In2TeS (R-3m): finding the pressure that gives the wanted lattice parameter c

Target: a lattice parameter c of 20.4956 Å for In2TeS (R-3m), within 0.0100 Å. To get there, the pressure is changed and each run is calculated in VASP with PBE. Calculations are limited to 0, 0.5, 1 and 1.5 GPa.

Beginning with 0 GPa, the value comes out at 20.6637 Å. Pressure usually shortens the lattice parameters. With the value too high, that points to 0.5 GPa as the next setting. Result: 20.5730 Å. The last two runs, joined by a straight line, put the target near 0.93 GPa. Next is 1 GPa, the nearest available, with 20.5022 Å. With 20.5022 Å at 1 GPa, the search ends.

For reference, here is the full list of runs so far, oldest first.

```
pressure (GPa)    c (Å)
0               20.6637
0.5             20.5730
1               20.5022
```